Find the pressure for which the lattice parameter a of Mo (bcc) equals 3.1561 Å, within 0.0030 Å. The calculations use PET-MAD-S 1.6 and run in UPET. Only the following settings can be computed: 0, 2.5, 5, 7.5 and 10 GPa.

The first setting is 0 GPa. The value there is 3.1621 Å. The value so far is too high. We know that pressure usually shortens the lattice parameters. So the next setting is 2.5 GPa, on the side this points to. It gives 3.1470 Å. No setting meets the tolerance. The target 3.1561 Å falls between the results for 0 GPa and 2.5 GPa, which are neighbouring settings. The closer of the two is 0 GPa. It gives 3.1621 Å. A linear estimate puts the target at about 1.0 GPa.